Using PET-OMAD-S in UPET, we calculate the mean nearest-neighbour distance of 9 crystals of space group Ia-3 one at a time until one comes to 1.47 Å, within 0.02 Å. The table below gives the known mean atomic mass of each candidate.

| candidate | mean atomic mass (u) |
|---|---|
| C | 12 |
| Zn3P2 | 52 |
| Y2O3 | 45 |
| Sc2O3 | 28 |
| Sn | 119 |
| Al2O3 | 20 |
| Ga2O3 | 37 |
| In2O3 | 56 |
| Si | 28 |

In earlier results for crystals of space group Ia-3, candidates with a higher mean atomic mass have mostly had a larger mean nearest-neighbour distance, which points the search in a useful direction.

We start with Si, whose mean nearest-neighbour distance comes out as 2.34 Å.

Too high. The next candidate, C, has a lower mean atomic mass (12 u) and gives 1.46 Å.

This result is within the tolerance of the target value, so the search stops, having needed two runs.